The strain along [010] under uniaxial stress at which the volume per atom of In4SbAsP2 (Pmm2) reaches 28.392 Å³, within 0.010 Å³, is sought by calculations with PET-OMAD-S in UPET. Calculations can be carried out at 0, +0.75, +1.5 and +2.25 % and at no other settings.

The search is started at 0 %, where 28.229 Å³ is obtained.

Because stretching a crystal usually gives it more volume, and the value so far is too low, the search was moved to +0.75 %. A value of 28.316 Å³ was found.

A linear estimate from the last two runs places the target at about +1.41 %. The run is made at +1.5 %, the nearest available setting, and gives 28.392 Å³.

The result is close enough to 28.392 Å³, so the search is ended. In total, three runs were made.